Search among crystals that contain niobium for a prescribed longitudinal speed of sound

Calculations with PET-OMat-S in UPET were performed for one candidate at a time, to identify which of 11 crystals that contain niobium has a longitudinal speed of sound of 7.80 km/s within 0.10 km/s. For each candidate, the volume per atom is available from earlier calculations and is given in the following table.

| candidate | volume per atom (Å³) |
|---|---|
| NbSi3C4 (P3m1) | 11.5 |
| HfTiNb2Ge8 (C222) | 16.8 |
| TiNb3N4 (R-3m) | 10.7 |
| NbWMo2 (Heusler) | 16.4 |
| NbMnBi2 (P-3m1) | 23.9 |
| NbCrN2 (R-3m) | 9.8 |
| NbRh3 (Cu3Au type) | 14.8 |
| NbVAsP (Imm2) | 15.8 |
| Zr2NbCN2 (I4mm) | 12.0 |
| TaNbAs2 (Cm) | 17.8 |
| TaNbWC3 (Imm2) | 11.1 |

Among crystals that contain niobium, a larger volume per atom has mostly gone with a lower longitudinal speed of sound in earlier results, and the selection was made accordingly. Starting with NbRh3, the longitudinal speed of sound comes out as 6.12 km/s. To raise the result, a candidate with a smaller volume per atom was selected: TiNb3N4, with 10.7 Å³. It gives 7.38 km/s. Since the value falls short of the target, NbCrN2 was taken next because of its smaller volume per atom of 9.8 Å³. The result is 7.74 km/s. This crystal is the one sought, and the search ends after three runs.